# Which pressure gives SnS2 (Fd-3m) the band gap we want?

The task is to find the pressure at which SnS2 (Fd-3m) has a band gap of 2.36 eV, within 0.01 eV, using GLLB-SC calculations in GPAW. The atoms sit where a prior relaxation with HSE06 placed them. The search is confined to 0, 1, 2 and 3 GPa, as these are the only settings at which runs can be made.

To begin with, a calculation at 0 GPa yields 2.50 eV.

With the first run at a limit of the range and its value too high, the remaining candidates all lie on one side. Trying 2 GPa next gives 2.36 eV.

That is within the tolerance, so the search ends after two runs.